# Finding the thickness of a film with (11-20) faces that gives MoSiC2 (P3m1) a chosen mean nearest-neighbour distance

We want the mean nearest-neighbour distance of MoSiC2 (P3m1) to come to 1.862 Å, give or take 0.002 Å, by changing the thickness of a film with (11-20) faces. Each run is a calculation with PBEsol in the unnamed plane-wave code. Only the following settings are available for runs: 4.6, 6.2, 7.7 and 9.3 Å.

Starting at 6.2 Å, we find 1.874 Å.

The first value lies above the target. To learn which way to move, we add a run at 9.3 Å, giving 1.891 Å.

Wrong direction. A run at 4.6 Å, on the other side, yields 1.861 Å.

That is within the tolerance, and the search is complete.